This entry searches 12 crystals that contain lanthanum for a volume per atom of 26.981 Å³, within 0.600 Å³. Each candidate is calculated in turn with PBE in VASP.

Each candidate is listed below with its mean atomic mass, which is already known.

| candidate | structure | mean atomic mass (u) |
|---|---|---|
| LaHg2 | P6/mmm | 180 |
| La3TiAl2O9 | P-3m1 | 44 |
| La4Ni6RhSb6 | Im-3m | 102 |
| NaLaZr2O6 | Amm2 | 44 |
| La2YAl3O9 | P-3m1 | 39 |
| LaNiAg | P-6m2 | 102 |
| La2MnCo3Si4 | P-4m2 | 62 |
| La11In9Co4 | Cmmm | 117 |
| CsLaCl4 | R-3m | 69 |
| LaCo2As2 | I4/mmm | 81 |
| La2CuRuSb4 | P-4m2 | 116 |
| LaPdRuSn2 | I-4m2 | 117 |

Earlier results for crystals that contain lanthanum show that a higher mean atomic mass mostly goes with a larger volume per atom. This guides the choice of candidates. La3TiAl2O9 is calculated first. It gives 11.532 Å³. Below the target. The search turns to LaPdRuSn2, whose mean atomic mass is 117 u, a higher value. Its result is 22.867 Å³. This is too low. A crystal with a higher mean atomic mass is next: LaHg2, with 180 u. It gives 27.087 Å³. The crystal meets the target. No further candidates are needed.